**Screening crystals that contain indium by effective electron mass**

We want a crystal among 9 crystals that contain indium whose effective electron mass is 0.27 mₑ to within 0.02 mₑ. Each candidate is calculated separately with PBEsol in GPAW. All structures were taken from an earlier relaxation with LDA.

Earlier calculations give the minimum direct gap of each candidate:

| candidate | minimum direct gap (eV) |
|---|---|
| ScAl2InAs4 (P3m1) | 1.01 |
| InBN2 (P3m1) | 0.37 |
| ScInN2 (P3m1) | 1.15 |
| ScInN2 (R-3m) | 2.75 |
| ScInCu2O4 (C2/m) | 1.35 |
| Al3In3As5P (P3m1) | 0.62 |
| YScInN3 (Imm2) | 1.46 |
| Y6ScInN8 (C2/m) | 0.66 |
| ScGaIn2O6 (R3) | 2.68 |

Among crystals that contain indium, a larger minimum direct gap has mostly gone with a larger effective electron mass in earlier results, and the search uses this. For ScInCu2O4, the first candidate, the calculated effective electron mass is 0.51 mₑ. To bring the value down, the next choice has a smaller minimum direct gap: Al3In3As5P, with 0.62 eV, giving 0.06 mₑ. A linear estimate from the last two results places the target near a minimum direct gap of 0.96 eV. The closest candidate left is ScAl2InAs4, at 1.01 eV, which yields 0.90 mₑ. The last two results, joined by a straight line, point to a minimum direct gap of roughly 0.72 eV. Among those left, Y6ScInN8 is closest at 0.66 eV, and its result is 0.26 mₑ. This crystal is the match, and the search concludes.